Finding the right biaxial strain in the (001) plane for a target mean nearest-neighbour distance of Si3Sn2 (Cm)

The question here: at what biaxial strain in the (001) plane does the mean nearest-neighbour distance of Si3Sn2 (Cm) reach 2.4810 Å, within 0.0009 Å? We answer it with SevenNet-0 calculations in SevenNet 0.13.0. Only the settings -1, 0, +1 and +2 % can actually be computed here.

Starting at -1 %, we obtain 2.4744 Å. We are too low at the moment. Recall that stretching a crystal usually moves its atoms apart. Following that, we try +1 % next, which gives 2.4868 Å. Going by a straight line through the two latest runs, the target sits at about +0.1 %. We run at 0 % and obtain 2.4806 Å. That meets the target, so we stop after three runs.